Runs with PBEsol in Quantum ESPRESSO 7.5 are used to locate the biaxial strain in the (100) plane at which the maximum zone-centre phonon frequency without LO shift of TiO2 (I4_1/amd) equals 663 cm⁻¹, within 3 cm⁻¹. Available settings for the runs: -3, -2, -1 and 0 %. No other values can be run.

Initial setting 0 %. Result: 620 cm⁻¹. The starting setting was the end of the available range, and its value was too low. The search can move in one direction only. Next: -1 %, giving 639 cm⁻¹. A linear estimate gives about -2.3 %. Run at -2 %, nearest possible: 662 cm⁻¹. The target was 663 cm⁻¹, and this result is within tolerance. Done.